### Selecting one of the crystals that contain copper by Debye temperature

The aim is to find which of 11 crystals that contain copper has a Debye temperature of 397.30 K, to within 5.00 K. The Debye temperature is calculated for one candidate at a time with EAM in LAMMPS 22 Jul 2025.

The candidates and their volume per atom, as obtained in earlier calculations, are tabulated below.

| candidate | volume per atom (Å³) |
|---|---|
| Co2CuPt (P2/m) | 11.871 |
| CoCu2Ag (P2/m) | 13.313 |
| CoCu5 (P4/mmm) | 11.710 |
| CuPd3 (Pmmm) | 14.130 |
| Co3Cu3Pt2 (P4mm) | 11.854 |
| Co5Cu3 (P-6m2) | 11.437 |
| Co5Cu3 (Pmm2) | 11.392 |
| CoCu3 (P6_3/mmc) | 11.754 |
| Ni2CuAu5 (P2/m) | 15.062 |
| CoNiCu2 (Pmm2) | 11.422 |
| Co5NiCu2 (P4/mmm) | 11.272 |

Among crystals that contain copper, a larger volume per atom has mostly gone with a lower Debye temperature in earlier results. This trend is used to choose which candidate to try.

The search starts with Co5Cu3 (P-6m2), which gives 379.48 K. This is too low, so a crystal with a smaller volume per atom comes next: Co5NiCu2, whose volume per atom is 11.272 Å³. It gives 402.75 K. The result lies above the target. The next choice, Co5Cu3 (Pmm2), has a larger volume per atom of 11.392 Å³ and gives 394.43 K. This is the crystal that was sought, and the search ends here.